Finding the share of N replaced by C that gives Nb4N3 (I4/mmm) the wanted lattice parameter b

Our goal here: a lattice parameter b of 6.2232 Å for Nb4N3 (I4/mmm), within 0.0040 Å, by choosing the right share of N replaced by C. All runs are done with LDA in VASP 6.6.1. You can pick from 0, 16.7, 50, 83.3 and 100 %, and no other settings are possible for the runs.

We start at 0 % and get 6.1401 Å.

The first run used the setting at one end of the range, and its result was too low. That leaves only the settings on one side, so the next run uses 16.7 %, which gives 6.1589 Å.

Drawing a straight line through the last two results, the target lies near 74 %. The nearest available setting, 83.3 %, gives 6.2082 Å.

The last step went the right way but not far enough, so we go further, to 100 %. That gives 6.2223 Å.

That falls within the tolerance, so the search is finished.